## Worked solution: matching the strain normal to the plane of SnSiO4 (Pmn2_1) by choice of biaxial strain in the (001) plane

Problem: at which biaxial strain in the (001) plane does the strain normal to the plane of SnSiO4 (Pmn2_1) reach -2.3 %, within 0.3 %? I answer this with PBE calculations in VASP 6.6.1. The settings available to me are -2.4, -1.2, +1.2 and +2.4 %, and nothing in between.

My first calculation is at +1.2 %, and the result is -1.2 %. The result is too high. I know that a crystal that is stretched in a plane usually gets thinner across it, so the next setting is +2.4 %. It gives -2.4 %. This satisfies the tolerance, so no further run is needed. If I interpolate between the runs, the value -2.3 % falls at about +2.30 %.